Here the task is to tune the pressure until the lattice parameter c of Al5GaAs6 (Pmm2) is 5.640 Å, within 0.005 Å. The runs are done with PBEsol in GPAW 26.7.0. The settings you can choose from are 0, 0.5, 1 and 2 GPa, and nothing in between can be run.

Starting at 0 GPa, we obtain 5.675 Å. The current value is too high. We know that pressure usually shortens the lattice parameters. That points to 0.5 GPa as the next setting, and it gives 5.662 Å. Fitting a straight line through the last two runs gives about 1.35 GPa for the target. The next run is therefore at 1 GPa, the nearest available setting, and gives 5.649 Å. That moved toward the target, but not far enough. The next run is further on, at 2 GPa, and gives 5.625 Å. The target of 5.640 Å sits between the results for 1 GPa and 2 GPa, but no setting lies between these two, and neither result is within the tolerance. The closest is 1 GPa, with 5.649 Å. A straight line through both results hits the target at about 1.38 GPa.